# Matching a target transverse speed of sound within a set of crystals of three elements

Here the search is over 13 crystals of three elements for a transverse speed of sound of 1.884 km/s, allowing 0.200 km/s. The calculations are done one at a time with SCAN in VASP.

The table below lists the mean atomic mass of each candidate, which is known in advance.

\begin{tabular}{lrr}
\hline
candidate & structure & mean atomic mass (u) \\
\hline
GaB3P4 & P-43m & 28 \\
Ba3SeS2 & P-6m2 & 93 \\
Ca4TeS3 & Pm-3m & 48 \\
Y3PbC & Pm-3m & 97 \\
NaLi2As & Heusler & 28 \\
CsHgCl3 & cubic perovskite & 88 \\
SrZrO3 & cubic perovskite & 45 \\
Pb2SeS & P4/mmm & 131 \\
CsPbCl3 & cubic perovskite & 89 \\
PbZrO3 & cubic perovskite & 69 \\
TiSiO4 & Cmmm & 23 \\
ZrSnO3 & cubic perovskite & 52 \\
YRuBi & half-Heusler & 133 \\
\hline
\end{tabular}

Among crystals of three elements, the earlier results show a trend: a higher mean atomic mass mostly comes with a lower transverse speed of sound. This tells us where to look. First up is GaB3P4, and its transverse speed of sound is 5.893 km/s. The value is above the target. A crystal with a higher mean atomic mass is needed, so I took YRuBi (mean atomic mass of 133 u), and it gives 2.013 km/s. With 2.013 km/s, YRuBi is within tolerance, and the search stops after two runs.